**Exercise: adjusting the biaxial strain in the (0001) plane to set the band gap of BN (P-6m2)**

For BN (P-6m2), which biaxial strain in the (0001) plane gives a band gap of 6.074 eV, to within 0.020 eV? Calculations with G0W0@PBE, run in VASP, will tell us. Structural relaxation was done beforehand, with rev-vdW-DF2. The runs are restricted to -4.5, -3, -1.5 and 0 %, and no other settings can be used.

We start at 0 %, which gives 5.962 eV.

At the extreme setting the value is too low. With no setting further out to try, the search has to continue on the opposite side, and −1.5 % is the next candidate. Its result is 6.077 eV.

As this falls within the tolerance, we stop the search, having made two runs in total.